# Selecting from crystals that contain tungsten by target maximum zone-centre phonon frequency without LO shift

One candidate at a time, the maximum zone-centre phonon frequency without LO shift of 13 crystals that contain tungsten is calculated with PET-OMAD-S in UPET 0.3.1 until one comes to 311.0 cm⁻¹ within 30.0 cm⁻¹.

The table gives the known mean atomic mass for every candidate.

```
candidate         mean atomic mass (u)
CdCuW2O8 (P2)                     56.0
Ti3WSi4 (Pm)                      55.0
W3Si (Pm-3n)                     144.9
Ti2PtW (P4/mmm)                  118.7
ZrWSi3Ge (Amm2)                   72.0
WO2 (P4_2/mnm)                    71.9
NbWAsP3 (Cm)                      74.1
ZrHfTa2W2 (Pmma)                 166.5
Ag2W3O9 (P-3m1)                   65.1
WSiGe (Pm)                        94.9
TaW6 (Fmmm)                      183.4
WSiC2 (R3m)                       59.0
TiTaW2 (Cmm2)                    149.1
```

For crystals that contain tungsten, earlier data link a higher mean atomic mass to a lower maximum zone-centre phonon frequency without LO shift in most cases, and this steers the selection.

Candidate one is CdCuW2O8: 853.7 cm⁻¹. As the value is above the target, TiTaW2 is chosen next for its higher mean atomic mass of 149.1 u. It yields 215.3 cm⁻¹. By a linear estimate, the target corresponds to a mean atomic mass of about 135.1 u. Of the remaining candidates, W3Si is closest at 144.9 u. Its result is 323.2 cm⁻¹. Target met: W3Si gives 323.2 cm⁻¹, after three runs in all.